## Screening crystals that contain selenium for a given band gap

Among 11 crystals that contain selenium, we look for a band gap of 0.911 eV within 0.050 eV, calculating one candidate after another with HSE06 in VASP 6.6.1. All crystals entered the calculations in structures previously relaxed with PBE.

The following table gives the known mean atomic mass for all candidates.

```
candidate            mean atomic mass (u)
BiSbSe3 (Pnma)                     113.53
LaAgSeO (P3m1)                      85.44
Mg2ZnCd3Se5S (P3m1)                 73.18
NaLi3TiSe4 (P-43m)                  45.28
NaHf2CuSe5 (Cmcm)                   93.15
SnPb2Se3 (P-3m1)                   128.34
MgZn2Te2Se (P3m1)                   81.54
Mn2Cd4Te3Se3 (Pm)                   98.27
Pb5Se4S (Immm)                     138.39
Sc2AlGaSe6 (R3)                     66.04
TaNbSe5 (Pm)                        95.53
```

Earlier results for crystals that contain selenium show that those with a higher mean atomic mass mostly have a smaller band gap. This guides the choice of candidates.

The first candidate is NaLi3TiSe4, and its band gap comes out as 3.176 eV.

This is too high, so the next candidate has a higher mean atomic mass: BiSbSe3, with 113.53 u. It gives 1.433 eV.

Linear estimate from the last two results: a mean atomic mass of about 133.97 u. The nearest remaining candidate, Pb5Se4S at 138.39 u, gives 0.899 eV.

The result is close enough to 0.911 eV, and this crystal completes the search.